To find the share of Ti replaced by Sn at which the formation energy of HfTi3O8 (Immm) is -2.98 eV/atom, within 0.05 eV/atom, I ran a series of calculations with MACE-MPA-0+D3(BJ) in MACE. I should add that I can only run the calculations at 0, 33.3, 66.7 and 100 % and at nothing in between.

The first setting was 66.7 %, with a result of -2.67 eV/atom. This was above the target, but with only one run I could not tell which direction to take, so I tried 33.3 % next and got -3.00 eV/atom.

Since this lies within the tolerance, the search was complete after two runs. An interpolation between the runs puts exactly -2.98 eV/atom at around 35.3 %.